The density of Si3GeO8 (C2) should come to 2.722 g/cm³, within 0.004 g/cm³. I searched for the strain along [010] under uniaxial stress that does this, using r2SCAN in VASP. We can only run it at -1.6, -0.8, 0, +0.8 and +1.6 %.

I began with a run at 0 %. It came out at 2.744 g/cm³.

The value so far is too high. We know that stretching a crystal usually lowers its density. So I tried +0.8 % next. It gives 2.723 g/cm³. This lies within the tolerance of the target. The search took two runs.